## Selecting from crystals that contain thulium by volume per atom

PBE calculations in VASP, one candidate at a time, are used to find which of 11 crystals that contain thulium reaches a volume per atom of 13.55 Å³ within 0.60 Å³. Already known for all candidates is the mean atomic mass, shown below.

```
candidate            mean atomic mass (u)
TmCo4Ge2 (P4_2/mnm)                    79
Tm6CoRh (Pmc2_1)                      147
Tm5NiBi9 (P4/n)                       186
TmSb (zinc blende)                    145
TmMn4C4 (P4_2/nmc)                     49
Tm2In8Ni (P4/mmm)                     120
Tm2Co2Sn (Pbam)                       115
Tm3FeSi3 (C2/m)                        92
Tm2NiSn4 (Cmcm)                       124
Tm2ZnBeCo2 (P2_1/m)                    88
TmV2Sn2 (Pbcm)                        102
```

Guided by earlier results, in which crystals that contain thulium with a higher mean atomic mass mostly show a larger volume per atom, the search proceeds accordingly. The calculation begins with TmSb and yields 43.30 Å³. This is too high, so a crystal with a lower mean atomic mass follows: TmMn4C4 (49 u), giving 9.18 Å³. The value is too low. TmCo4Ge2, with a higher mean atomic mass (79 u), gives 13.73 Å³. The search stops here: this is the crystal sought.